## Identifying a crystal with a given formation energy among crystals of three elements

The task is to find, among 13 crystals of three elements, a crystal whose formation energy is -0.87 eV/atom, within 0.10 eV/atom. Each candidate is calculated in turn with PBEsol as implemented in Quantum ESPRESSO.

As a starting point, the table below gives the mean nearest-neighbour distance of each candidate, taken from earlier calculations.

```
candidate          mean nearest-neighbour distance (Å)
Sr6CaLa7 (Pm)                                     3.75
BaHf3O6 (R32)                                     2.10
Ca3AsCl3 (Pm-3m)                                  2.84
CoAg2Sn (Heusler)                                 2.78
Zn4Ni3Ag (Cmmm)                                   2.51
CuAsS (Pnma)                                      2.26
YIn3O6 (R3)                                       2.14
V3WC4 (Pm-3m)                                     2.09
CoNiRu2 (P-6m2)                                   2.51
Pd3PtGe4 (Pm)                                     2.48
Cs2PtCl4 (P4/mmm)                                 2.64
Sc2Ti2O7 (C2/m)                                   1.87
LiNiO2 (C2/m)                                     1.94
```

The choice of the next candidate follows a tendency seen in earlier results for crystals of three elements, where a larger mean nearest-neighbour distance mostly goes with a higher formation energy.

For Sc2Ti2O7, the first candidate, the formation energy comes out as -3.38 eV/atom.

With the result below the target, we continue with Ca3AsCl3, whose mean nearest-neighbour distance is larger at 2.84 Å. It gives -2.06 eV/atom.

A straight line through the last two results puts the target at a mean nearest-neighbour distance of about 3.71 Å. Of the crystals left, Sr6CaLa7 comes nearest, with 3.75 Å, and gives 0.12 eV/atom.

For the wanted crystal, the guiding rule and the computed results point to a mean nearest-neighbour distance in the range from 2.84 Å to 3.75 Å. None of the candidates not yet tried lies within that range, and so the search stops after the three runs. The nearest value we obtained was 0.12 eV/atom, for Sr6CaLa7.